Candidates are calculated one after another until one has a maximum zone-centre phonon frequency without LO shift of 590.2 cm⁻¹, within 20.0 cm⁻¹. The pool holds 11 crystals of three elements. The method is PBE in SIESTA. The following table shows the volume per atom for each candidate. The values come from earlier calculations.

\begin{tabular}{lrr}
\hline
candidate & structure & volume per atom (Å³) \\
\hline
NbWO4 & Cmmm & 11.662 \\
LiFeH4 & Cmmm & 7.629 \\
NbPS4 & I-4 & 25.826 \\
YTaO4 & P-4m2 & 11.690 \\
BaCd3S4 & Pm-3m & 24.623 \\
RbNbO3 & P4mm & 16.860 \\
TiTaRu2 & P4/mmm & 15.341 \\
Mg2CdN2 & P-3m1 & 13.233 \\
YGaN2 & I4\_1/amd & 12.782 \\
TlO4F & F-43m & 17.036 \\
HfWSe8 & P422 & 23.954 \\
\hline
\end{tabular}

The choice of candidate follows a rule for crystals of three elements. In earlier results, a larger volume per atom mostly came with a lower maximum zone-centre phonon frequency without LO shift. The search starts with HfWSe8. The result is 213.1 cm⁻¹. The result falls short. Next comes TlO4F, with a smaller volume per atom of 17.036 Å³. The calculation gives 599.9 cm⁻¹. This crystal meets the target of 590.2 cm⁻¹. The search ends here.